Using PW91 in VASP, the strain along [111] under uniaxial stress is varied until the volume per atom of LiMg2Ag (Heusler) lies within 0.01 Å³ of 18.68 Å³. Runs are possible at -0.75, 0, +0.75 and +1.5 % only, so the answer has to be one of these settings.

Starting at 0 %, the calculation gives 18.59 Å³. The value so far is too low. Since stretching a crystal usually gives it more volume, the next setting is +1.5 %, which gives 18.78 Å³. According to a straight line through the two latest runs, the target should be met near +0.71 %. The nearest setting, +0.75 %, gives 18.68 Å³. With this value inside the tolerance, the search stops after three runs.